## Finding the pressure for a set minimum direct gap in SiGe2 (Imm2)

Runs with PBEsol in GPAW 26.7.0 determine the pressure at which SiGe2 (Imm2) has a minimum direct gap of 0.94 eV, within 0.01 eV. Only the settings 0, 2, 4 and 8 GPa are available for this search.

The first run, at 0 GPa, gives 0.97 eV. The first result, from a setting at the end of the range, lies above the target. The remaining settings all lie on one side, and the search picks 4 GPa from them. This run returns 0.91 eV. The last two runs, joined by a straight line, point to about 2.0 GPa. The search takes 2 GPa, the nearest available, and obtains 0.94 eV. This result is close enough to 0.94 eV, and the search ends after three runs.